## Reaching a target lattice parameter c for RbVCrO6 (Imma) by adjusting the pressure

Our task concerns RbVCrO6 (Imma). We look for the pressure at which its lattice parameter c is 9.6349 Å, within 0.0080 Å. The calculations use r2SCAN+rVV10 and run in the unnamed code. Only the following settings can be chosen for a run: 0, 2, 4 and 6 GPa.

The first run is at 0 GPa. It gives 9.7475 Å. The current value is too high. Here the physics helps, since pressure usually shortens the lattice parameters. The next setting is therefore 4 GPa. It gives 9.6582 Å. The result got closer to the target. It still has not reached it. We go on to 6 GPa and get 9.6168 Å. Look at 4 GPa and 6 GPa. No other setting lies between them. The target of 9.6349 Å falls between their results. But both results miss the tolerance. So the search ends with 6 GPa as the closest, at 9.6168 Å. Drawing a straight line between the two results gives about 5.1 GPa.